The aim is to find the biaxial strain in the (001) plane at which MnRu3O8 (C2/m) has a density of 6.39 g/cm³, within 0.01 g/cm³. Method: PBE in the unnamed code. Runs are possible only at the following settings: -1.5, 0, +1.5 and +3 %.

At 0 % the result is 6.50 g/cm³. The current value is too high. It is known that stretching a crystal usually lowers its density. This points to +3 %, and the run there gives 6.39 g/cm³. This meets the target of 6.39 g/cm³ within the tolerance, and the search ends after two runs.